This search looked for the biaxial strain in the (100) plane at which AlB3N4 (P-4m2) had a minimum direct gap of 5.33 eV, within 0.01 eV. All runs used PBE0@PBE in GPAW. The calculations started from crystal structures that had been relaxed with PBEsol. Runs were limited to -2.25, -1.5, -0.75 and 0 %, and the answer was sought among these settings only.

The search began with a run at 0 % and a result of 5.51 eV.

The opening run sat at one end of the range of settings, and its result was too high. That left settings on one side only, and the run at -1.5 % that followed gave 5.33 eV. This was within the tolerance, and the search ended there.